Aim of this experiment: find, among 12 crystals that contain aluminium, one with an effective hole mass of 0.247 mₑ (tolerance 0.030 mₑ). Method: PBEsol in VASP, one candidate after the other. Earlier calculations already give the minimum direct gap for every candidate. These values are collected in the following table.

| candidate | structure | minimum direct gap (eV) |
|---|---|---|
| YScAl2In2N6 | P3m1 | 1.9 |
| AlGaBN3 | P3m1 | 3.3 |
| Sc3AlN4 | P-43m | 2.5 |
| TaAlSn2O6 | Fm-3m | 1.8 |
| Al4GaBN6 | Cm | 3.8 |
| AlGa5As6 | Pm | 0.6 |
| Al2BAs2P | I-4m2 | 1.0 |
| Al8As7P | Pmm2 | 1.3 |
| Al7BN8 | P3m1 | 4.0 |
| InAlN2 | P-4m2 | 1.1 |
| Al3B3AsN5 | Cm | 1.1 |
| Al3In3As4P2 | Cm | 0.9 |

To guide the choice, we rely on a trend seen in earlier results for crystals that contain aluminium: where the minimum direct gap is larger, the effective hole mass is mostly larger as well.

We begin with InAlN2. Result: 0.333 mₑ. We are above the target and go to a smaller minimum direct gap: the calculation for Al3In3As4P2, with a minimum direct gap of 0.9 eV, yields 0.162 mₑ. We are below the target and go to a larger minimum direct gap: the calculation for Al2BAs2P, with a minimum direct gap of 1.0 eV, yields 0.258 mₑ. Hence this crystal is the one we set out to find, and the search ends.